Candidates for a target density among crystals of space group C2/m that contain nitrogen

Sought: a crystal, out of 14 crystals of space group C2/m that contain nitrogen, whose density is within 0.300 g/cm³ of 7.759 g/cm³. Method: PET-OMat-S. Program: UPET 0.3.1. One candidate per run. Known mean atomic mass of the candidates:

```
candidate    mean atomic mass (u)
TiNb2N3                        46
Sc3Al3In2N8                    35
YSc3In2N6                      45
Zr6C5N                         52
ZrHf4TiN6                      78
ScBiN2                         70
TaNbN2                         75
Zr5C2N3                        52
ZrMo3N4                        54
HfNbN2                         75
ZrHfV4N6                       46
Sc5ZrN6                        33
Nb3CN2                         53
Ti5Al3N8                       27
```

In earlier results for crystals of space group C2/m that contain nitrogen, mean atomic mass and density mostly rise together, with a higher mean atomic mass corresponding to a higher density. Candidates are chosen accordingly.

Run 1: ScBiN2, density 8.161 g/cm³. Above target, so the next choice is Nb3CN2, with a lower mean atomic mass of 53 u. It yields 7.836 g/cm³. This is within the tolerance of the target, so this crystal is the one sought.